Searching crystals of three elements for a target density

To identify which of 13 crystals of three elements has a density of 2.19 g/cm³ within 0.20 g/cm³, we calculate the candidates one at a time with r2SCAN+D3(BJ) in VASP 6.6.1. The table below lists the mean atomic mass of each candidate, which is known beforehand.

| candidate | structure | mean atomic mass (u) |
|---|---|---|
| BaTl2O2 | R-3m | 115.6 |
| Ag2TeO3 | Pma2 | 65.2 |
| Bi2Sb2Se3 | R-3m | 128.3 |
| ReWS4 | Cm | 83.0 |
| PtSeS | R-3m | 102.0 |
| Mg4I5Br3 | Cm | 81.0 |
| ZnGeN2 | P3m1 | 41.5 |
| HfPt2S6 | P-31m | 84.6 |
| Sc8TeSe3 | P3m1 | 60.3 |
| Hg4Se3S | Pm | 133.9 |
| B4PN3 | R-3m | 14.5 |
| Ga8P3N5 | P3m1 | 45.0 |
| Mg2SO4 | P2/c | 20.7 |

We rely on earlier results for crystals of three elements, in which a higher mean atomic mass mostly accompanies a higher density, to select among the candidates. Starting with ZnGeN2, we find a density of 5.98 g/cm³. The value exceeds the target, and we choose B4PN3, whose mean atomic mass is lower at 14.5 u. It gives 2.18 g/cm³. The result identifies this crystal as the one sought.